Among 8 boron-doped crystals that contain sulfur, I looked for one with a substitution energy of -0.475 eV, within 0.100 eV, calculating the substitution energy with MACE-MPA-0 in MACE for one candidate at a time.

As a starting point, here are the changes in volume per atom of the candidates from earlier calculations.

```
candidate      crystal structure                                                               defect  change in volume (%)
Nb2CS                   P6_3/mmc                                            B-doped, cell of 32 atoms                -0.261
Zr2CS                   P6_3/mmc                                            B-doped, cell of 32 atoms                 0.669
Nb4PC2S                    P-6m2  B-doped, +2.4% biaxial strain in the (0001) plane, cell of 32 atoms                 0.061
ZnAlGaS4                     I-4                                            B-doped, cell of 35 atoms                -3.259
Zn3Hg3Te2Se3S               P31m                                            B-doped, cell of 36 atoms                -1.995
ZnS                  zinc blende                                            B-doped, cell of 54 atoms                -2.074
Ni2SeS                     P-6m2                                            B-doped, cell of 36 atoms                -1.718
SiGeS4                       I-4                                            B-doped, cell of 30 atoms                -2.882
```

The search was guided by a trend seen in earlier results for boron-doped crystals that contain sulfur, namely that a larger change in volume per atom mostly comes with a lower substitution energy.

Starting with B-doped SiGeS4, I obtained a substitution energy of 0.628 eV.

Since this exceeds the target, I turned to a crystal with a larger change in volume per atom, namely B-doped Ni2SeS (-1.718 %), and obtained 0.842 eV.

Contrary to the rule of thumb, B-doped Ni2SeS moved the result away from the target. The change in volume per atom clearly does not decide the matter alone, and the search went on. As the value was too high, I moved to B-doped Nb2CS, whose change in volume per atom of -0.261 % is larger. It gave -0.436 eV.

That result identifies the crystal I was looking for, and no further candidates were examined.